Transverse speed of sound of GaAs (zinc blende) as a function of share of Ga replaced by Al

At which share of Ga replaced by Al does GaAs (zinc blende) reach a transverse speed of sound of 2.99 km/s, within 0.02 km/s? Runs with PBEsol in VASP 6.6.1 answer this. The available settings are 0, 25, 50, 75 and 100 %, and no others can be run.

Run 1: 25 %, result 2.93 km/s. The value is below target. To find the direction, a second run at 75 % gives 3.14 km/s.

Drawing a line through the last two results gives about 39 %. At 50 % the result is 3.02 km/s. 25 % and 50 % are adjacent settings whose results enclose 2.99 km/s. Neither is within tolerance, so the search stops without a match. 50 % is nearer, at 3.02 km/s. By linear interpolation the target would be reached at about 42 %.

Runs so far, in the order they were carried out:

| share replaced (%) | transverse speed of sound (km/s) |
|---|---|
| 25 | 2.93 |
| 75 | 3.14 |
| 50 | 3.02 |